This section asks what thickness of a film with (100) faces brings the electron affinity of KAlF4 (I-4m2) to 2.452 eV. A tolerance of 0.004 eV applies, and the calculations use HSE06@PBE in GPAW 26.7.0. The atomic positions and cell shapes had been optimised with PBE in advance. Calculations are available only at 7.3, 11, 14.6 and 18.3 Å.

A first run at 14.6 Å gives 2.431 eV.

The value so far falls short of the target. To find the direction, a second run is made at 7.3 Å, which gives 2.368 eV.

The direction of the last step was wrong. The search turns to 18.3 Å, which yields 2.451 eV.

The target of 2.452 eV is thus met within the tolerance. The search ends after three runs.